Which of 11 crystals of space group C2 has a mean nearest-neighbour distance of 2.46 Å, within 0.04 Å? The mean nearest-neighbour distance is calculated for one candidate at a time. The calculations use MACE-MPA-0+D3(BJ) in MACE. The mean atomic mass is already available for all candidates. The table gives it.

\begin{tabular}{lr}
\hline
candidate & mean atomic mass (u) \\
\hline
AlIn3Hg2Te8 & 128.1 \\
InAgP2O6 & 38.1 \\
InAgTeS & 95.6 \\
Al3InB2As4P2 & 48.3 \\
InAuP2O6 & 47.0 \\
Hg2GeSnAs2P2 & 100.5 \\
InCuP2O6 & 33.6 \\
Li2TaNbO6 & 38.4 \\
Al5Ga2As7 & 57.1 \\
TiSi2O6 & 22.2 \\
LaScHf2O7 & 59.3 \\
\hline
\end{tabular}

Earlier results for crystals of space group C2 show a trend. Those with a higher mean atomic mass mostly have a larger mean nearest-neighbour distance. This guides the choice.

The search begins with TiSi2O6. The mean nearest-neighbour distance is 1.65 Å. This lies below the target. A higher mean atomic mass should help. InAgTeS is taken next, with a mean atomic mass of 95.6 u. The result is 2.61 Å. That is too high. So the next crystal should have a lower mean atomic mass. The choice is Al5Ga2As7, with a mean atomic mass of 57.1 u. It gives 2.45 Å. The value lies within the tolerance. The crystal we wanted has been found.